Finding the pressure that sets the elastic constant C11 of Al (fcc)

Which pressure brings the elastic constant C11 of Al (fcc) to 167.81 GPa? We accept results within 5.00 GPa. Each run is done with UPET at the PET-OMAD-S level. The list of possible settings is fixed: 0, 2.5, 5 and 10 GPa. Runs at other settings are not possible.

At 0 GPa, the first calculation gives 122.04 GPa. Run one sat at the edge of the available settings. The value it gave was too low. So the search can only move one way from here. Next up is 2.5 GPa, which gives 133.55 GPa.

Drawing a straight line through the last two results gives about 9.9 GPa. The next run is at 10 GPa, the nearest option. The result is 177.13 GPa. The runs at 2.5 GPa and 10 GPa lie on either side of the target. A run at 5 GPa, between them, gives 154.40 GPa. The search ends without a match. The target, 167.81 GPa, falls between the results for the neighbouring settings 5 GPa and 10 GPa. Both miss it by more than the tolerance. 10 GPa comes closest, at 177.13 GPa. Interpolating linearly gives about 7.9 GPa.

All runs from this page are collected here. They appear in the order they were made.

```
pressure (GPa)  C11 (GPa)
0                  122.04
2.5                133.55
10                 177.13
5                  154.40
```